This search asks at which pressure the Fermi velocity of YSe (rock salt) reaches 8.88 ×10⁵ m/s, within 0.02 ×10⁵ m/s. r2SCAN calculations in VASP answer it. Runs exist only at the following settings: 0, 1.5, 3 and 4.5 GPa.

At 0 GPa, the first calculation yields 8.55 ×10⁵ m/s.

A value that is too low at the outermost setting leaves only one direction open. The search therefore tries 3 GPa next and obtains 8.87 ×10⁵ m/s. This value falls within the tolerance of the target, so the search ends here after two runs.